This entry records a search for the pressure at which Si7Sn3C2 (P3m1) attains a density of 3.774 g/cm³ to within 0.020 g/cm³, using PBE in CP2K 2026.2. For this question the available runs cover 0, 2, 4, 6 and 8 GPa only.

The search begins at 0 GPa, where the result is 3.682 g/cm³. So far the result is too low. It is known that pressure raises the density, so 2 GPa is the natural next step, and it gives 3.784 g/cm³. This result lies within the tolerance, and the search ends. Exactly 3.774 g/cm³ would correspond, by interpolation between the runs, to about 1.80 GPa.